The question is which of 12 crystals of space group P4/mmm has a volume per atom of 12.437 Å³, within 0.300 Å³. The volume per atom is calculated for one candidate at a time with optB88-vdW in SIESTA. The mean atomic mass is already known for every candidate and is listed below.

| candidate | mean atomic mass (u) |
|---|---|
| Na2TaNbO6 | 41.58 |
| BaCa2Sn3O9 | 47.84 |
| MgZnO2 | 30.42 |
| Ti2SnPb3O9 | 65.34 |
| Al4Ni3Cu | 43.44 |
| Zr2SN | 57.13 |
| NaBi | 115.98 |
| Mn2FeNi | 56.10 |
| OsTcO6 | 47.90 |
| Zr2TeN | 81.01 |
| Sr2TiBiO6 | 52.81 |
| Zr2SeN | 68.86 |

Among crystals of space group P4/mmm, mean atomic mass and volume per atom mostly rise together according to earlier results. This trend was used to pick the next candidate.

1. Zr2SeN was calculated first and gives 16.886 Å³.
2. The value is too high. A candidate with a lower mean atomic mass, OsTcO6 at 47.90 u, was calculated next and yields 13.351 Å³.
3. Taking the last two results as a straight line, the target corresponds to a mean atomic mass of roughly 42.48 u. Na2TaNbO6 (41.58 u) is the nearest remaining candidate, and 12.515 Å³ is obtained for it.

The search therefore stops here, since this is the crystal that was sought.